### Search for a target volume per atom among crystals of space group Ima2 that contain oxygen

The question was which of 13 crystals of space group Ima2 that contain oxygen had a volume per atom of 12.73 Å³, within 0.20 Å³. I calculated the volume per atom for one candidate at a time with PBE+U in VASP 6.6.1.

The table below gives the known mean atomic mass of each candidate.

```
candidate  mean atomic mass (u)
Ca2MnInO5                    37
Ba2Co2O5                     53
Mn2Ga2O5                     37
Sr2AlNiO5                    38
Mg2GaNiO5                    29
Sr2ScCrO5                    39
Cr2Cd2O5                     45
NbVZn2O7                     35
Ba2CrInO5                    58
Sr2AlFeO5                    38
Ca2FeNiO5                    31
Eu2Sc2O5                     53
Mg2GaFeO5                    28
```

For crystals of space group Ima2 that contain oxygen, a higher mean atomic mass had mostly gone with a larger volume per atom in earlier results. I chose candidates with that in mind.

My first pick was Eu2Sc2O5, with a result of 15.20 Å³.

Too high, so I moved to a lower mean atomic mass and tried Sr2ScCrO5, whose mean atomic mass is 39 u. The result was 14.92 Å³.

That was too high, so I took a crystal with a lower mean atomic mass next: Mg2GaFeO5, with a mean atomic mass of 28 u. It gave 10.77 Å³.

The result fell short, so the next pick was Sr2AlNiO5, which has a higher mean atomic mass (38 u). That gave 13.40 Å³.

A linear estimate from the previous two results put the target at a mean atomic mass near 35 u. Next was NbVZn2O7, whose mean atomic mass of 35 u was the closest left, and it came out at 12.86 Å³.

The result was within the tolerance, so the search among the crystals ended here after five runs.